**Setting the volume per atom of In4As3P (R3m) by adjusting the strain along [11-20] under uniaxial stress**

The volume per atom of In4As3P (R3m) should come to 27.471 Å³, within 0.030 Å³. Runs with r2SCAN in VASP search for the strain along [11-20] under uniaxial stress that gives it. Runs are possible only at -2.4, -1.2, 0, +1.2 and +2.4 %.

A first run at 0 % yields 27.793 Å³.

Because stretching a crystal usually gives it more volume, a value that is too high points to -1.2 % as the next setting. It gives 27.638 Å³.

A straight line through the last two runs reaches the target at about -2.5 %. The nearest available setting, -2.4 %, gives 27.477 Å³.

The result is within tolerance, which ends the search after three runs.